## Finding the wanted defect formation energy among cadmium vacancies in crystals that contain selenium

The question is which of 15 cadmium vacancies in crystals that contain selenium has a defect formation energy of 3.0 eV, within 0.1 eV. I calculate the defect formation energy with PET-OMat-S in UPET, one candidate at a time. The maximum shift of a host atom of each candidate is known from earlier calculations and appears in the table below.

| candidate | crystal structure | defect | max. shift of a host atom (Å) |
|---|---|---|---|
| ZnCd5Se6 | R3 | Cd vacancy (site 3 of 3), cell of 23 atoms | 0.4 |
| ZnCdSeS | R3m | Cd vacancy, cell of 27 atoms | 0.2 |
| Cd2SeS | Pm | Cd vacancy (site 2 of 8), cell of 31 atoms | 0.1 |
| Zn2Cd3TeSe4 | Imm2 | Cd vacancy (next to 2 Se and 2 Te), cell of 29 atoms | 0.9 |
| ZnCdSe2 | P3m1 | Cd vacancy (site 1 of 2), cell of 31 atoms | 0.2 |
| Cd3Se2S | P3m1 | Cd vacancy (site 3 of 6), cell of 35 atoms | 0.1 |
| CdSe | wurtzite | Cd vacancy, cell of 35 atoms | 0.2 |
| ZnCd2SeS2 | I-4m2 | Cd vacancy, cell of 29 atoms | 0.8 |
| Zn3Cd4SeS6 | R3m | Cd vacancy (site 2 of 4), cell of 41 atoms | 0.2 |
| ZnCdTeSe | P3m1 | Cd vacancy, cell of 35 atoms | 0.2 |
| ZnCd3Se3S | R3m | Cd vacancy, cell of 31 atoms | 0.2 |
| Zn2Cd2SeS3 | P3m1 | Cd vacancy (site 1 of 2), cell of 31 atoms | 0.1 |
| Cd7Se2S5 | R3m | Cd vacancy (site 4 of 7), cell of 41 atoms | 0.1 |
| Zn2Cd4Se3S3 | P3m1 | Cd vacancy (site 3 of 4), cell of 35 atoms | 0.3 |
| Zn3Cd3SeS5 | P3m1 | Cd vacancy (site 2 of 3), cell of 35 atoms | 0.2 |

Among cadmium vacancies in crystals that contain selenium, a larger maximum shift of a host atom mostly goes with a lower defect formation energy, according to earlier results. That guides which candidate I try.

The Cd vacancy in Zn3Cd3SeS5 goes first, at 3.4 eV. That is too high, so I take a crystal with a larger maximum shift of a host atom next: the Cd vacancy in ZnCd5Se6, whose maximum shift of a host atom is 0.4 Å. It gives 3.3 eV. Since the result lies above the target, I pick the Cd vacancy in ZnCd2SeS2, whose maximum shift of a host atom is larger at 0.8 Å. It gives 3.0 eV. This meets the target 3.0 eV within the tolerance, and the search ends with this crystal.